**Matching a wanted effective electron mass within a set of crystals that contain phosphorus**

Using VASP with rSCAN, we calculate the effective electron mass of 12 crystals that contain phosphorus one at a time, until one reaches 0.33 mₑ within 0.02 mₑ. Before these calculations, the structures were relaxed with a different method, r2SCAN. The table below summarizes the minimum direct gap of each candidate, taken from earlier calculations.

```
candidate,minimum direct gap (eV)
Al5GaP4N2 (Cm),0.7
AlPO4 (Pnma),6.6
Al2Ga2SbP3 (Pm),0.9
Ga2BAs2P (Imm2),0.9
Ga2InAs2P (Imm2),0.9
Ga6SbAsP4 (C222),1.1
GaPO4 (I-4),5.7
Ga5As3P2 (Imm2),1.4
B3SbAsP (Imm2),0.7
In3AsP2 (I-4m2),0.7
In8As5P3 (Pm),0.3
Al3Ga3AsP5 (P3m1),1.8
```

Among crystals that contain phosphorus, a larger minimum direct gap has mostly gone together with a larger effective electron mass in earlier results. This helps us decide which candidate to try next.

The first candidate is Al2Ga2SbP3, and its effective electron mass comes out as 0.29 mₑ. Since the value is too low, the next candidate should have a larger minimum direct gap. We take Ga5As3P2, with 1.4 eV, which gives 0.08 mₑ. With Ga5As3P2, the value moved away from the target rather than towards it. The minimum direct gap alone does not settle the question, so the search continues. Since the value is too low, the next candidate should have a larger minimum direct gap. We take GaPO4, with 5.7 eV, which gives 0.55 mₑ. Since the value is too high, the next candidate should have a smaller minimum direct gap. We take Al3Ga3AsP5, with 1.8 eV, which gives 0.32 mₑ. This crystal is the one we were looking for, so the search ends here.